We screened 13 films that contain copper for a work function of 4.883 eV, within 0.030 eV, by calculating one candidate at a time with AM05 in SIESTA.

Prior calculations supplied the mean nearest-neighbour distance for the candidates, which is tabulated as follows.

```
candidate,crystal structure,film,mean nearest-neighbour distance (Å)
InCu2Au2Sn(001),–,"13 Å, In at the surface",2.6915
InCu2Sb(11-20),P-6m2,12.6 Å,2.5791
CuPt(11-20),–,"10 Å, Cu at the surface",2.5705
Cu2Au2SiSn(001),–,"13 Å, Si at the surface",2.5967
AlCu6Sn(0001),–,"8 Å, Al at the surface",2.5802
NiCuSb2(10-10),P-3m1,7.0 Å,2.5093
Cu5Ag2Pt7(11-20),–,"10 Å, Ag at the surface",2.6370
Al2CuAg2(001),Immm,6.8 Å,2.6792
NiCu3(111),Cu3Au type,4.1 Å,2.4163
Ni2Cu5Pt7(11-20),–,"10 Å, Ni at the surface",2.5379
Cu6SnSb(0001),–,"8 Å, Sb at the surface",2.5871
Cu3Pt(111),Cu3Au type,10.6 Å,2.5640
Cu2Au2SnSb(001),–,"13 Å, Sb at the surface",2.6921
```

Among films that contain copper, a larger mean nearest-neighbour distance had mostly gone with a smaller work function in earlier results, and this was used to select the next candidate.

1. First, 4.652 eV was obtained for AlCu6Sn(0001).
2. Since the value fell short of the target, the next candidate was chosen with a smaller mean nearest-neighbour distance. The calculation for NiCuSb2(10-10) (2.5093 Å) yielded 4.533 eV.
3. The result for NiCuSb2(10-10) moved away from the target, contrary to the rule of thumb, so the mean nearest-neighbour distance did not determine the outcome alone. The search continued. As the result was too low, NiCu3(111) followed, with a smaller mean nearest-neighbour distance of 2.4163 Å. It gave 4.885 eV.

The search among crystals ended here, as this candidate matched the target within the tolerance.